## Setting the biaxial strain in the (001) plane to reach a chosen volume per atom in Mg3ZnO4 (Cmmm)

The aim is to find the biaxial strain in the (001) plane that gives Mg3ZnO4 (Cmmm) a volume per atom of 10.12 Å³, to within 0.03 Å³. We run calculations with PBE in the unnamed plane-wave code to find it. Only the following settings are possible for the runs: -1.2, 0, +1.2 and +2.4 %.

We begin with a run at 0 %. It gives 9.76 Å³.

The value so far is too low. We know that stretching a crystal usually gives it more volume. So the next run used +2.4 %. It gave 10.12 Å³. So the target of 10.12 Å³ is met within the tolerance. It took two runs.